This section determines the biaxial strain in the (0001) plane at which BaSrTi2O6 (R3m) attains a minimum direct gap of 2.50 eV, with a tolerance of 0.01 eV. All runs use PBEsol+U in Quantum ESPRESSO. The calculations start from structures relaxed with another method, PBEsol. Only the settings -2, -1, 0, +1 and +2 % can be computed.

Starting at -1 %, we obtain 2.32 eV. This is too low. One run does not show which way to go, so a second run follows at 0 %. It gives 2.38 eV.

A straight line through the last two runs reaches the target at about +2.0 %. The nearest available setting is +2 %, and it gives 2.50 eV. The result of 2.50 eV at +2 % meets the target. In total, three runs were needed.

All of these runs are collected in the following table. They appear in the order in which they were carried out.

| strain (%) | minimum direct gap (eV) |
|---|---|
| -1 | 2.32 |
| 0 | 2.38 |
| 2 | 2.50 |